I looked for the pressure at which Si2GeSnO8 (Imm2) has a minimum direct gap of 4.5 eV, within 0.1 eV. The runs used HSE06@PBE in GPAW. I didn't relax the structures with the method used here. They had been relaxed with PBEsol beforehand. Keep in mind that the settings are limited to 0, 5, 10 and 15 GPa.

First I tried 5 GPa. The result was 4.7 eV.

That was above the target, and one run can't show the direction. A second run at 15 GPa gave 5.2 eV.

Drawing a straight line through the last two points gives about 1.0 GPa. The closest I could run was 0 GPa, which gave 4.5 eV.

This lies within the tolerance of the target. The search took three runs.

For reference, this is the full list of runs in the order they were done.

| pressure (GPa) | minimum direct gap (eV) |
|---|---|
| 5 | 4.7 |
| 15 | 5.2 |
| 0 | 4.5 |